Calculations with PBEsol in VASP are used to search 11 crystals of four elements for one whose density comes to 4.740 g/cm³, allowing a deviation of 0.200 g/cm³, with one candidate calculated at a time. Already known for each candidate is the mean atomic mass, which the following table lists.

```json
[
  {"candidate": "Nb2FeRuSb2 (P-4m2)", "mean atomic mass (u)": 97.7},
  {"candidate": "ScAlIn2N4 (I-4m2)", "mean atomic mass (u)": 44.7},
  {"candidate": "VCrSiC (R3m)", "mean atomic mass (u)": 35.8},
  {"candidate": "TiNb2VSi4 (Pmm2)", "mean atomic mass (u)": 49.6},
  {"candidate": "Mg3ZnW4N8 (C2/m)", "mean atomic mass (u)": 61.6},
  {"candidate": "LuSc2InN4 (P2/m)", "mean atomic mass (u)": 54.5},
  {"candidate": "KTiSn2O6 (Amm2)", "mean atomic mass (u)": 42.0},
  {"candidate": "Cr2CuTe2S2 (Cm)", "mean atomic mass (u)": 69.6},
  {"candidate": "ZrTi2NiSi4 (Pmm2)", "mean atomic mass (u)": 44.7},
  {"candidate": "SrZrCo2O6 (P4/mmm)", "mean atomic mass (u)": 39.3},
  {"candidate": "ScAl2Ga3N6 (P-4m2)", "mean atomic mass (u)": 32.7}
]
```

Among crystals of four elements, a higher mean atomic mass has mostly gone together with a higher density in earlier results, which provides a guide for the search.

1. The search begins with SrZrCo2O6, whose density comes out as 6.543 g/cm³.
2. The result is too high, so a candidate with a lower mean atomic mass is needed, and ScAl2Ga3N6, at 32.7 u, gives 4.713 g/cm³.

This crystal thus meets the target of 4.740 g/cm³, which concludes the search.